Here is the search for a work function of 4.39 eV, within 0.06 eV, among 11 films that contain bismuth. The work function was calculated for one candidate at a time, with PBEsol in GPAW 26.7.0. Earlier calculations already give us the mean nearest-neighbour distance for every candidate, listed here:

```
candidate,crystal structure,film,mean nearest-neighbour distance (Å)
Ge2BiSbTe5(010),Cm,9.1 Å,2.80
AuBiTe4(100),P2/m,11.7 Å,2.79
Ta3BiAs2P3(100),–,"12 Å, Bi at the surface",2.57
KNa2Bi(10-10),–,"9 Å, K at the surface",3.07
In2Bi(11-20),P-6m2,13.6 Å,3.15
InBi(001),P4/nmm,14.6 Å,3.07
MgCuBi(110),half-Heusler,9.0 Å,2.67
BaLiBi(11-20),P-6m2,7.3 Å,2.95
CaLaBi4(001),–,"9 Å, La at the surface",3.13
Al3BiAs2(100),I-4m2,6.2 Å,2.51
GaInBi2(001),P-4m2,19.1 Å,3.00
```

I chose candidates with one trend in mind: in earlier results for films that contain bismuth, those with a larger mean nearest-neighbour distance tend to have a smaller work function.

1. For In2Bi(11-20), the first candidate, the work function came out as 3.93 eV.
2. Being below the target, this pointed towards a smaller mean nearest-neighbour distance, so I took GaInBi2(001) next, with a mean nearest-neighbour distance of 3.00 Å, and got 4.35 eV.

This crystal fits the target, so no further candidates needed checking.